## Finding the pressure that gives ZrTiO4 (R-3m) a chosen density

The aim is to find the pressure at which ZrTiO4 (R-3m) has a density of 5.399 g/cm³, within 0.006 g/cm³. The runs were made with rigid-ion Morse in LAMMPS. Runs are possible at 0, 1.5, 3 and 6 GPa, and not at any setting in between.

The first run, at 0 GPa, gives 5.341 g/cm³. It is known that pressure raises the density. As the value obtained so far is too low, the search moves to 3 GPa, and the result there is 5.402 g/cm³. Since this falls within the tolerance, the search is complete after two runs.